For AlGa3P2N2 (Cmm2), the aim is to find the biaxial strain in the (001) plane at which the maximum zone-centre phonon frequency without LO shift comes to 508 cm⁻¹ within 2 cm⁻¹. Calculations with PBEsol, carried out in VASP, settle the matter. Runs are possible at no settings other than 0, +1.2, +2.4 and +3.6 %, so the question can be answered only to within the spacing of this set.

The first run, at 0 %, gives 550 cm⁻¹. The search began at an end of the available settings, where the result proved too high. With every remaining option on the opposite side, the natural next step was +1.2 %, and it produced 537 cm⁻¹. Drawing a straight line through the last two points, one expects the target near +3.9 %. The run at +3.6 %, the nearest setting to this, yields 508 cm⁻¹. The result falls within the tolerance of the target, and the search is complete after three runs.